For Ge3SO6 (Cmcm), we searched for the pressure yielding a lattice parameter b of 10.824 Å within 0.040 Å, with each run calculated at the rev-vdW-DF2 level in VASP. Runs can be carried out only at 0, 1, 2 and 4 GPa, with no intermediate settings.

The first run, at 0 GPa, gives 11.056 Å. So far the value is too high. It is known that pressure usually shortens the lattice parameters, and the search therefore continues with 2 GPa, for which we obtain 10.615 Å. The linear estimate based on the last two runs is about 1.1 GPa, and the closest setting that can be used, 1 GPa, gives 10.824 Å. This value is within the tolerance, so the search ends after three runs.